The question here is at which pressure the lattice parameter a of KLaTiO4 (P4/nmm) reaches 3.7590 Å, within 0.0030 Å. Calculations with LDA in CP2K answer it. One thing to be aware of is that the setting cannot be varied freely. Runs are possible at 0, 2.5, 5 and 7.5 GPa and at no other values.

Starting at 7.5 GPa, the value is 3.7234 Å.

The current result is too low, and pressure usually shortens the lattice parameters. Putting those two together, the next setting to try was 2.5 GPa. It gave 3.7598 Å.

That is within the tolerance, so the search stops here.

By interpolation between the runs, the setting for exactly 3.7590 Å is about 2.61 GPa.